Target: an ionisation energy of 3.8 eV (within 0.1 eV) among 8 films that contain indium. Candidates are calculated one at a time with LDA using CP2K. Structures used here come from an earlier relaxation with r2SCAN.

Earlier calculations give the band gap of each candidate, listed below.

| candidate | crystal structure | film | band gap (eV) |
|---|---|---|---|
| Sc4AlInN6(010) | C2/m | 14.0 Å | 0.55 |
| CuInS2(110) | I-42d | 3.9 Å | 1.45 |
| InAgSe2(11-20) | P3m1 | 4.3 Å | 1.68 |
| Al2In2BP5(010) | Cm | 3.8 Å | 1.77 |
| Al2InBP4(11-20) | P3m1 | 5.6 Å | 0.30 |
| Al2GaInN4(010) | Cm | 8.1 Å | 1.49 |
| In5AsP3N(010) | Imm2 | 4.1 Å | 0.41 |
| GaInF6(11-20) | R-3 | 7.8 Å | 3.24 |

Among films that contain indium, a larger band gap has mostly gone with a higher ionisation energy in earlier results. The choice of the next candidate relies on this, within films that contain indium only.

InAgSe2(11-20) comes first and gives 5.9 eV. The result exceeds the target. Next is Sc4AlInN6(010), whose band gap is smaller at 0.55 eV, and it gives 3.8 eV. This crystal is the one sought, and the search ends after two runs.